# Reaching a target mean nearest-neighbour distance in SrCaSn2O6 (P4/mmm) by adjusting the pressure

We seek the pressure at which SrCaSn2O6 (P4/mmm) has a mean nearest-neighbour distance of 2.169 Å, to within 0.002 Å. The answer comes from PBEsol calculations run in VASP. The accessible settings are limited to 0, 4, 8 and 12 GPa.

The initial run is made at 12 GPa and gives 2.141 Å.

So far the value is too low. The relevant fact is that pressure usually brings the atoms closer together. Accordingly, 4 GPa is tried next. Its result is 2.170 Å.

With this value the target is reached within the tolerance. The search is complete.

The exact target of 2.169 Å would correspond to about 4.28 GPa, by interpolation between the runs.